Tuning the band gap of ZrSiC2 (R3m) by strain along [0001] under uniaxial stress

The question is at which strain along [0001] under uniaxial stress the band gap of ZrSiC2 (R3m) comes to 1.743 eV to within 0.006 eV. It is answered by calculations with HSE06@PBE in GPAW 26.7.0. Geometries were taken from a prior relaxation with PBEsol. No setting other than -0.8, 0, +0.8 and +1.6 % can be used in the runs.

First setting: 0 %. Result: 1.794 eV. This is too high. As the direction is not yet known, a second run is made at +0.8 %, giving 1.762 eV.

The last two runs, joined by a straight line, place the target at about +1.27 %. At +1.6 %, the nearest setting available, the result is 1.730 eV. No setting meets the tolerance. The target of 1.743 eV lies between the results for the neighbouring settings +0.8 % and +1.6 %, but neither result is close enough. The nearer is +1.6 %, with 1.730 eV. A straight line between the two results reaches the target at about +1.27 %.